Suppose we need a crystal with an elastic constant C12 of 94 GPa, within 5 GPa, from a set of 12 crystals that contain boron. Calculations with PET-OMAD-S+D3(BJ) in UPET are done for one candidate after another. The table below lists the formation energy of each candidate, taken from earlier calculations.

```json
[
  {"candidate": "GaInB2N4 (P-42m)", "formation energy (eV/atom)": -0.406},
  {"candidate": "AlB5P6 (P-6m2)", "formation energy (eV/atom)": 0.414},
  {"candidate": "GaAg2BTe4 (I-4)", "formation energy (eV/atom)": 0.074},
  {"candidate": "YInB2N4 (R3m)", "formation energy (eV/atom)": 0.158},
  {"candidate": "BAs (zinc blende)", "formation energy (eV/atom)": -0.026},
  {"candidate": "Al2BSb2As (I-4m2)", "formation energy (eV/atom)": 0.105},
  {"candidate": "BP (zinc blende)", "formation energy (eV/atom)": -0.459},
  {"candidate": "GaB5N6 (P-62m)", "formation energy (eV/atom)": -1.042},
  {"candidate": "AlB3P4 (P-43m)", "formation energy (eV/atom)": -0.221},
  {"candidate": "AlGa3B4P4N4 (P-6m2)", "formation energy (eV/atom)": -0.171},
  {"candidate": "Al4B3As6N (R3m)", "formation energy (eV/atom)": -0.094},
  {"candidate": "AlBAsN (P-6m2)", "formation energy (eV/atom)": -0.144}
]
```

The choice is guided by a trend seen in earlier results for crystals that contain boron: a higher formation energy mostly comes with a lower elastic constant C12. We begin with BAs, which gives 85 GPa. The value lies below the target, so the next candidate should have a lower formation energy. We choose Al4B3As6N (−0.094 eV/atom) and obtain 55 GPa. Contrary to the rule of thumb, Al4B3As6N takes us further from the target. The formation energy alone does not decide the outcome. Since the result is too low, we move to AlB3P4, whose formation energy of −0.221 eV/atom is lower. Its result is 92 GPa. That settles the search: this crystal is the one that was looked for.